# Tuning the electron affinity of MgCl2 (CdI2 type) by varying the number of layers

In this example, the number of layers is sought at which the electron affinity of MgCl2 (CdI2 type) reaches 3.282 eV, within 0.020 eV. The question is answered by calculations with LDA in CP2K. For this question, the settings at which runs can be carried out are 1, 2, 3 and 4 layers, and no others.

A value of 2.956 eV is found in the first run, which is made at 1 layer.

A value that is too low was found at the first setting, which lies at the edge of the available range. All remaining candidates are on one side of it. 3 layers is therefore chosen, and the result is 3.295 eV. The required accuracy has been reached, and the search is finished with two runs.